Runs with PBE+D3(BJ) in GPAW 26.7.0 are used to determine the biaxial strain in the (0001) plane at which HfSeS (P3m1) has a band gap of 0.458 eV, within 0.010 eV. Calculations are available only at -1, -0.5, 0, +0.5 and +1 %.

The first run, at 0 %, gives 0.542 eV.

This is too high, and a single run does not show which way to move, so a second run is made at +1 %. It gives 0.666 eV.

The last two runs, joined by a straight line, reach the target at approximately −0.68 %. The next run is therefore at −0.5 %, which gives 0.465 eV.

This meets the target within the tolerance, so the search is complete after three runs.